The aim is to find the strain along [001] under uniaxial stress at which TiN (rock salt) has a volume per atom of 9.777 Å³, within 0.010 Å³. The volume per atom is calculated with MEAM in LAMMPS. Calculations are available only at 0, +1.2, +2.4 and +3.6 %.

We start at 0 %, which gives 9.521 Å³. So far the value is too low. The next setting, +1.2 %, is chosen on the side indicated by the fact that stretching a crystal usually gives it more volume, and it gives 9.605 Å³. The last two runs, joined by a straight line, point to about +3.7 %. At +3.6 %, the nearest available setting, the result is 9.778 Å³. The result lies within the tolerance, so the search stops here.